The question addressed here is the share of Al replaced by Ga needed for the density of Al3InO6 (R3) to reach 6.456 g/cm³ within 0.070 g/cm³. It is answered by PBE calculations run in the unnamed code. Calculations are available only at 0, 33.3, 66.7 and 100 %.

The initial run is made at 66.7 % and gives 5.978 g/cm³.

The result lies below the target. To find out which way to move, a second run is made at 100 %, giving 6.462 g/cm³.

With this result inside the tolerance, the search is complete.